At which biaxial strain in the (0001) plane does the in-plane stress of NaNdS2 (R-3m) come to −1.08 GPa, within 0.10 GPa? Calculations with PET-OMat-S+D3(BJ) in UPET 0.3.1 give the answer. Keep in mind that runs exist for -1, -0.5, +0.5 and +1 % only.

At +1 %, the first run gives 1.06 GPa. At this point the result is too high. It is known that more stretching needs more tensile stress. The search therefore continues with −0.5 %, and the value becomes −0.57 GPa. The last two runs, joined by a straight line, point to about −0.97 %. The nearest available setting is −1 %. It gives −1.15 GPa. With this result the target of −1.08 GPa is met, and the search ends.